Screening crystals of space group I-4m2 for a specified minimum direct gap

Sought: one of 9 crystals of space group I-4m2 with a minimum direct gap of 2.938 eV, within 0.100 eV. Candidates are calculated one at a time with SCAN in GPAW. Geometries come from a prior relaxation with PBEsol. For all candidates the mean atomic mass is known and listed below.

```
candidate	mean atomic mass (u)
LuNbSi2O8	37.67
GaIn2P3	65.38
Al3As2P	43.63
MgZn2Te3	89.64
Ga2InP3	57.86
Mg2CdS3	42.87
In2BP3	55.56
Al2InAs3	65.59
Sc2GeTe2Se2	82.24
```

For crystals of space group I-4m2, earlier results link a higher mean atomic mass to a smaller minimum direct gap in most cases. The choice follows this rule.

1. First candidate: Sc2GeTe2Se2. Its minimum direct gap comes out as 0.537 eV.
2. The value lies below the target, so LuNbSi2O8 is chosen for its lower mean atomic mass, 37.67 u. It yields 3.441 eV.
3. The last two results, joined by a straight line, suggest a mean atomic mass of about 45.39 u. The nearest candidate still available is Al3As2P at 43.63 u. It gives 2.147 eV.
4. Drawing a straight line through the two most recent results points to a mean atomic mass of roughly 39.99 u. Among the candidates left, Mg2CdS3 lies closest, at 42.87 u, and its calculation returned 2.995 eV.

This meets the target within the tolerance, so the search ends here with this crystal.